### Setting the volume per atom of Ti2SiGe (C2/m) through control of biaxial strain in the (001) plane

The question addressed here is at which biaxial strain in the (001) plane the volume per atom of Ti2SiGe (C2/m) equals 14.797 Å³ to within 0.020 Å³. Calculations with PBEsol in VASP are used to answer it. The available runs are restricted to the settings -3.6, -2.4, -1.2 and 0 %.

The search starts at 0 %, where the result is 14.902 Å³. It is known that stretching a crystal usually gives it more volume. With the present value too high, the appropriate next setting is -2.4 %, and it gives 14.659 Å³. The last two results, joined by a straight line, reach the target at roughly -1.0 %. At -1.2 %, the nearest available setting, the result is 14.789 Å³. This lies within the tolerance, and the search is complete after three runs.

For reference, the complete sequence of runs is tabulated below.

| strain (%) | volume per atom (Å³) |
|---|---|
| 0 | 14.902 |
| -2.4 | 14.659 |
| -1.2 | 14.789 |